Finding the pressure at which PbTiO3 (cubic perovskite) reaches a chosen volume per atom

The aim here is to find the pressure at which the volume per atom of PbTiO3 (cubic perovskite) reaches 11.510 Å³, within 0.040 Å³. This is done with calculations using PBEsol in Quantum ESPRESSO 7.5. Only a fixed set of settings is available for the runs, namely 0, 4, 8 and 12 GPa.

The search starts at 0 GPa, where the result is 12.047 Å³.

The current result is too high. From physics it is known that pressure lowers the volume per atom. Following this, the next run used 4 GPa and gave 11.808 Å³.

A linear estimate from the last two runs gives about 9.0 GPa. The next run is therefore made at 8 GPa, the nearest available setting, and gives 11.593 Å³.

The change went the right way without reaching the target. Going further, to 12 GPa, gives 11.395 Å³.

In the end, no setting meets the tolerance. The target of 11.510 Å³ is bracketed by the neighbouring settings 8 GPa and 12 GPa, of which 8 GPa is closer, giving 11.593 Å³. If the result changes linearly between them, the target would be reached at about 9.7 GPa.